The aim is to find the pressure at which the mean nearest-neighbour distance of KLiTe2 (P6_3/mmc) reaches 3.012 Å, within 0.003 Å. Calculations with PBE in GPAW are used. Runs can be made at 0, 0.5, 1, 1.5 and 2 GPa and at no other settings.

The first run, at 0 GPa, gives 3.051 Å. Because pressure usually brings the atoms closer together, a value that is too high points to the next setting, 0.5 GPa. It gives 3.031 Å.

By linear estimate from the last two runs, the target lies at about 0.98 GPa. The run at 1 GPa, the nearest setting available, gives 3.014 Å. The result meets the target of 3.012 Å within tolerance, so the search stops here, after three runs.